Our candidates are 8 crystals of space group Fmm2. The goal is a band gap of 0.35 eV, within 0.05 eV. Each calculation uses LDA in SIESTA and covers one crystal. Before these calculations, the structures had been relaxed with PBE+D3(BJ).

Each candidate comes with a known mean atomic mass, listed here:

| candidate | mean atomic mass (u) |
|---|---|
| Cu2SnP2Cl2 | 54.09 |
| TiCu2P2Cl2 | 43.97 |
| AlB4N5 | 14.03 |
| AlB4P5 | 22.51 |
| AlB4As5 | 44.48 |
| Zr2TiSnN4Cl4 | 45.57 |
| Cu2PbP2Cl2 | 66.73 |
| Cu2SiP2Cl2 | 41.15 |

To choose, we use what earlier results show for crystals of space group Fmm2. Those with a higher mean atomic mass mostly have a smaller band gap.

First up is TiCu2P2Cl2, with a band gap of 0.16 eV. This is too low, so we go to a crystal with a lower mean atomic mass. That is Cu2SiP2Cl2, with 41.15 u. Its result is 0.36 eV. This is the crystal we were looking for.